For AlP (zinc blende), which biaxial strain in the (110) plane gives a volume per atom of 20.53 Å³, to within 0.03 Å³? Calculations with MACE-MPA-0, run in MACE, will tell us. The set of available settings is limited to -1, -0.5, 0, +0.5 and +1 %.

The first calculation is made at 0 % and gives 20.68 Å³.

Our value is too high. It is known that stretching a crystal usually gives it more volume, so the search continues with -1 %. This gives 20.41 Å³.

A straight line through the last two runs reaches the target at about -0.56 %. The nearest available setting is -0.5 %, which gives 20.54 Å³.

This is within the tolerance, so the search stops here.